### A search over pressure for a chosen c-axis product of resistivity and mean free path of WC (WC type)

This search concerned the pressure needed for WC (WC type) to reach a c-axis product of resistivity and mean free path of 25.79 ×10⁻¹⁶ Ω m², within 0.06 ×10⁻¹⁶ Ω m². The c-axis product of resistivity and mean free path was calculated with PBEsol, using VASP 6.6.1. The calculations were restricted to the settings 0, 4, 8 and 12 GPa, and no other values were accessible.

The search began at 0 GPa, which gave 26.96 ×10⁻¹⁶ Ω m². Since the first run was at the limit of the range and gave too high a value, every remaining candidate lay on one side of it. The following run used 8 GPa and returned 26.13 ×10⁻¹⁶ Ω m².

Drawing a straight line through the last two results placed the target near 11.3 GPa. The closest setting available was 12 GPa, and it gave 25.79 ×10⁻¹⁶ Ω m². The search was complete after three runs, with 25.79 ×10⁻¹⁶ Ω m² at 12 GPa meeting the target of 25.79 ×10⁻¹⁶ Ω m².